## A wanted density among crystals of space group Cm

Which of 12 crystals of space group Cm has a density of 3.977 g/cm³, within 0.300 g/cm³? Candidates are calculated one by one with MACE-MPA-0 in MACE 0.3.16.

Already at hand is the mean atomic mass of every candidate:

| candidate | mean atomic mass (u) |
|---|---|
| Co2CuPt | 94 |
| Al3In3Bi2SbAs3 | 99 |
| TaCrWAsP2 | 92 |
| Ti5Nb | 55 |
| Ta3Nb4VC6N2 | 67 |
| Zn5CoO6 | 40 |
| TaNb3V2C3 | 66 |
| Si5Ge2Sn2C | 54 |
| YAl2Ga2InP6 | 49 |
| AlGa4InAs6 | 73 |
| Y2HfSiO7 | 45 |
| GaAl3N4 | 26 |

For crystals of space group Cm, a higher mean atomic mass has mostly come with a higher density in earlier results, and the choice uses this. To begin, Ti5Nb was calculated. It gives 5.276 g/cm³. To bring the value down, the next candidate has a lower mean atomic mass: Y2HfSiO7 (45 u). It returns 5.024 g/cm³. Above target, so Zn5CoO6 is chosen for its lower mean atomic mass of 40 u. It yields 5.386 g/cm³. Mean atomic mass pointed one way, but the result for Zn5CoO6 went the other. The rule of thumb has limits. To bring the value down, the next candidate has a lower mean atomic mass: GaAl3N4 (26 u). It returns 3.923 g/cm³. This is the crystal that was looked for.